A series of EAM calculations with LAMMPS was used to identify the thickness of a film with (001) faces at which the mean nearest-neighbour distance of Nb (bcc) comes to 2.7882 Å, within 0.0050 Å. Calculations are available only at the following settings: 6.6, 11.6, 16.5 and 21.5 Å.

The search started at 6.6 Å with a result of 2.7138 Å. A value below the target at the limiting setting restricted the search to the settings on the opposite side. Accordingly, 11.6 Å was chosen for the second run, and it gave 2.7889 Å. The tolerance is thus satisfied, and the search terminates after two runs.